A search among crystals of four elements for a given mean nearest-neighbour distance

The task is to find, among 8 crystals of four elements, one with a mean nearest-neighbour distance of 2.373 Å ± 0.030 Å. Candidates are calculated one by one with PBE+D4+U in VASP. For all candidates the mean atomic mass is known in advance.

| candidate | structure | mean atomic mass (u) |
|---|---|---|
| In2Cu2SeS3 | C2 | 66 |
| Ga2Cu2SeS3 | C2 | 55 |
| ZnAlInO4 | R3m | 39 |
| Cs2AlCuBr6 | Fm-3m | 84 |
| AlInCdO4 | R3m | 45 |
| MgAlInO4 | R3m | 33 |
| Cs2AlCuI6 | Fm-3m | 112 |
| Cs2AlCuCl6 | Fm-3m | 57 |

The candidates are crystals of four elements. In earlier results for such crystals, a higher mean atomic mass mostly went with a larger mean nearest-neighbour distance. This rule guides the search.

AlInCdO4 goes first and gives 2.004 Å. That is too low. The next candidate has a higher mean atomic mass. It is In2Cu2SeS3, at 66 u, and it gives 2.364 Å. This crystal matches the target. The search ends after two runs.